The question was which of 12 crystals of three elements had a bulk modulus of 118.13 GPa, within 6.00 GPa. The bulk modulus was calculated for one candidate at a time with PET-OMat-S in UPET 0.3.1.

The mean nearest-neighbour distance of each candidate, known from earlier calculations, was as follows.

| candidate | structure | mean nearest-neighbour distance (Å) |
|---|---|---|
| TiNbCo4 | R-3m | 2.47 |
| Mg4Ni3Ag | Cmmm | 2.68 |
| ZrV2H4 | I4_1/a | 1.84 |
| AuSnBi | P3m1 | 2.84 |
| VWO4 | P2_1/c | 1.99 |
| VWGe4 | Pmc2_1 | 2.59 |
| ZrCuPb2 | P4/nmm | 2.91 |
| AlCu2Ag | F-43m | 2.63 |
| CaMnZn | P4/nmm | 2.77 |
| Al2AsP | R-3m | 2.57 |
| ZrHf2V | Imm2 | 2.80 |
| Mg5Te4S | R3m | 2.71 |

Among crystals of three elements, a larger mean nearest-neighbour distance had mostly gone with a lower bulk modulus in earlier results. The choice was guided by this.

The first candidate was Mg4Ni3Ag, whose bulk modulus came out as 83.23 GPa. A candidate with a smaller mean nearest-neighbour distance was needed because the result was too low. TiNbCo4, with 2.47 Å, gave 193.75 GPa. The value lay above the target, so AlCu2Ag, with a larger mean nearest-neighbour distance (2.63 Å), followed. It gave 116.38 GPa. This was the crystal sought, and the search ended after three runs.